A chosen volume per atom for BaNb2SnO6 (P4/mmm), reached by varying the biaxial strain in the (001) plane

At which biaxial strain in the (001) plane does the volume per atom of BaNb2SnO6 (P4/mmm) reach 13.13 Å³, within 0.03 Å³? Calculations with PBEsol in VASP should answer this. The available settings are -3, -2, -1 and 0 %, and no others.

We start at 0 % and get 13.30 Å³. We are too high at the moment. Since stretching a crystal usually gives it more volume, -1 % is the sensible next step. It comes out at 13.12 Å³. That is within the tolerance, so the search stops here.